Which of 12 crystals that contain molybdenum has a volume per atom of 16.84 Å³ within 0.20 Å³? The volume per atom is calculated with PBE in VASP, one candidate at a time.

The mean atomic mass of each candidate is already known:

| candidate | structure | mean atomic mass (u) |
|---|---|---|
| Mo2AsP | P-6m2 | 74 |
| TaMnMoP3 | R3 | 71 |
| W4Mo | Fmmm | 166 |
| Mn9Mo4As | P6_3/mmc | 68 |
| V3Co4MoSi4 | P-43m | 50 |
| HfMoP | P-62m | 102 |
| NbVMo2O10 | P4mm | 35 |
| Hf2NbMoN4 | P3m1 | 75 |
| ZrTaMo | Cmme | 123 |
| Nb2WMo | Pmm2 | 116 |
| MoSi7C8 | R3m | 24 |
| Nb3MoN4 | Pm-3m | 54 |

Previous results for crystals that contain molybdenum link a higher mean atomic mass mostly to a larger volume per atom, and the choice is based on this. The first candidate, TaMnMoP3, gives 14.33 Å³. This is too low, so a crystal with a higher mean atomic mass follows: Nb2WMo (116 u), which gives 16.89 Å³. This is the crystal sought, and the search ends.